Among 13 crystals that contain copper, we look for a density of 7.060 g/cm³, within 0.100 g/cm³, by computing one candidate at a time with PBE+D3(BJ) in the unnamed code. All candidates come with a known mean atomic mass, given in the following table.

<table>
<tr><th>candidate</th><th>structure</th><th>mean atomic mass (u)</th></tr>
<tr><td>Ta2CuP3F3</td><td>Cm</td><td>63.93</td></tr>
<tr><td>GaCuO2</td><td>P4mm</td><td>41.32</td></tr>
<tr><td>GaCuCl4</td><td>P2/m</td><td>45.84</td></tr>
<tr><td>YCuCl4</td><td>P2/m</td><td>49.04</td></tr>
<tr><td>CuS</td><td>P4/nmm</td><td>47.80</td></tr>
<tr><td>CuHClF</td><td>R3m</td><td>29.75</td></tr>
<tr><td>CuSnO2</td><td>P4/nmm</td><td>53.56</td></tr>
<tr><td>Cu2SiPbO4</td><td>Pmmm</td><td>53.30</td></tr>
<tr><td>Sr2CaCu2Sb2O8</td><td>I4/mmm</td><td>47.59</td></tr>
<tr><td>Cu6Te5S</td><td>Pmm2</td><td>87.61</td></tr>
<tr><td>CuSn3O4</td><td>Pmm2</td><td>60.46</td></tr>
<tr><td>YCuCl2F2</td><td>P4mm</td><td>43.56</td></tr>
<tr><td>CuBiH4</td><td>Cmmm</td><td>46.09</td></tr>
</table>

In earlier results for crystals that contain copper, crystals with a higher mean atomic mass mostly show a higher density. The search relies on this trend.

Our first calculation, for YCuCl2F2, gives 4.088 g/cm³.

The value falls short of the target. We therefore choose Ta2CuP3F3, whose mean atomic mass is higher at 63.93 u, and obtain 6.523 g/cm³.

To bring the value up, we move to Cu6Te5S, which has a higher mean atomic mass (87.61 u). Its result is 7.120 g/cm³.

With this result inside the tolerance, the search identifies this crystal and concludes after three runs.